Using PET-MAD-S 1.6 in UPET 0.3.1, we look for the share of Sc replaced by Al at which the lattice parameter a of ScRu (CsCl type) equals 4.531 Å to within 0.020 Å. The choice is limited to 0, 33.3, 66.7 and 100 %. Runs at other settings are not possible.

Our starting point is 33.3 %, which gives 4.426 Å.

The result lies below the target, but a single run says nothing about the direction. A second run at 0 % gives 4.518 Å.

That is close enough to the target of 4.531 Å, and the search stops after two runs.